The question is which of 11 crystals that contain tantalum has an effective electron mass of 0.605 mₑ, within 0.060 mₑ. The effective electron mass is calculated with PBE in VASP, one candidate at a time. Previous calculations have already provided the band gap of all candidates, as shown here:

| candidate | band gap (eV) |
|---|---|
| TaBiO4 (Cmc2_1) | 2.498 |
| SrScTaZnO6 (F-43m) | 0.709 |
| Ba2TaAlO6 (Fm-3m) | 3.532 |
| YTaSi2O8 (I-4m2) | 3.336 |
| YTaSiGeO8 (I-4m2) | 3.362 |
| TaN (I4_1md) | 0.575 |
| KTaBi2O6 (P4mm) | 1.696 |
| Li2TaSbO6 (P4/m) | 1.636 |
| Li2TaNbS6 (Pmc2_1) | 0.599 |
| Li2TaAsO6 (P4/m) | 0.650 |
| TaHO3 (R3c) | 2.498 |

Among crystals that contain tantalum, a larger band gap has mostly gone together with a larger effective electron mass in earlier results, and we can use that to pick candidates.

1. The first candidate is YTaSi2O8, and its effective electron mass comes out at 2.041 mₑ.
2. Too high. A smaller band gap should help, so TaN is next, with a band gap of 0.575 eV, and it gives 0.461 mₑ.
3. A straight line through the last two results puts the target at a band gap of about 0.827 eV. Of the remaining candidates, SrScTaZnO6 comes nearest (0.709 eV), and it gives 1.269 mₑ.
4. We are above the target, so I chose Li2TaNbS6, which has a smaller band gap (0.599 eV). The calculation gives 0.614 mₑ.

Li2TaNbS6 meets the target with 0.614 mₑ, after four runs.